**Reaching a set mean nearest-neighbour distance in TiTaRe2 (P2/m) by changing the biaxial strain in the (001) plane**

The question is at which biaxial strain in the (001) plane the mean nearest-neighbour distance of TiTaRe2 (P2/m) reaches 2.664 Å, within 0.001 Å. We answer it with PBEsol calculations in SIESTA. Any run has to use one of -1.5, -1, -0.5 and 0 %. Settings in between are not available.

Starting from 0 %, we obtain 2.672 Å. The value so far is too high. Since stretching a crystal usually moves its atoms apart, the next setting to try is -1 %, and it gives 2.656 Å. Fit a straight line to the last two results and the target lands at roughly -0.50 %. At -0.5 %, the nearest setting, we get 2.664 Å. That is within the tolerance, so the search stops here.